A crystal with a chosen Young's modulus among crystals of two elements

I ask which of 14 crystals of two elements has a Young's modulus of 655 GPa, within 10 GPa, and calculate the Young's modulus for one candidate at a time with PET-OMat-S in UPET 0.3.1.

From earlier calculations, the candidates have the volumes per atom shown here.

```
candidate    structure  volume per atom (Å³)
TaFe         CsCl type                  14.4
GeSn              C2/m                  23.9
NiSe       zinc blende                  18.8
GeC7             P-43m                   7.2
CrW7              C2/m                  15.7
CaO          rock salt                  14.2
TiMo3           P4/mmm                  15.7
SnO          rock salt                  16.8
Ac3Si         P6_3/mmc                  34.2
Ta6C5             C2/m                  12.1
AlFe3            Fm-3m                  11.7
Se3S             Im-3m                  21.3
CePt         CsCl type                  22.8
Al4Co3              Cm                  13.0
```

The choice is guided by a trend seen earlier for crystals of two elements. Where the volume per atom is larger, the Young's modulus is mostly lower.

A first calculation, for CePt, gives a Young's modulus of 32 GPa. That is too low, so I turn to a crystal with a smaller volume per atom: GeC7, whose volume per atom is 7.2 Å³. It gives 658 GPa. This crystal fits 655 GPa, and it ends the search after two runs.